This record asks which of 11 crystals of space group Pmm2 that contain selenium has a band gap of 1.24 eV, to within 0.06 eV. The band gap is calculated for one candidate at a time with HSE06@PBE in GPAW. The crystal structures had been relaxed beforehand with PBEsol, not with the method used for these calculations. Known values of mean atomic mass for all candidates:

| candidate | mean atomic mass (u) |
|---|---|
| ZrHfSe2O2 | 76.6 |
| Zn6Te2SeS3 | 68.6 |
| MgHgTeSe | 107.9 |
| ZnCdSeS | 72.2 |
| ZnBeCd2Se4 | 76.9 |
| Li2HfPbSe4 | 89.4 |
| ZrHf3Se8 | 104.9 |
| LiZr2BiSe6 | 87.2 |
| MgZn5Se6 | 68.8 |
| MgZnSeS | 50.2 |
| MgZnHg2Se4 | 100.8 |

Earlier work on crystals of space group Pmm2 that contain selenium suggests that their mean atomic masses and band gaps mostly move in opposite directions, a higher mean atomic mass going with a smaller band gap. That guided the selection here.

The search begins with Li2HfPbSe4, whose band gap comes out at 1.12 eV. As the result falls short of the target, the next candidate has a lower mean atomic mass. LiZr2BiSe6 (87.2 u) yields 1.18 eV. As this is close enough to the target of 1.24 eV, no further crystals were examined.